Question: at which biaxial strain in the (001) plane does the density of Mg3ZnO4 (P4/mmm) reach 4.561 g/cm³, within 0.007 g/cm³? Calculations with r2SCAN in VASP answer it. Runs are available only at -2.4, -1.6, -0.8 and 0 %.

The first run is at 0 %. It gives 4.476 g/cm³.

So far the value is too low. The search moves to -1.6 % because stretching a crystal usually lowers its density. Result: 4.565 g/cm³. This is within the tolerance. The search ends.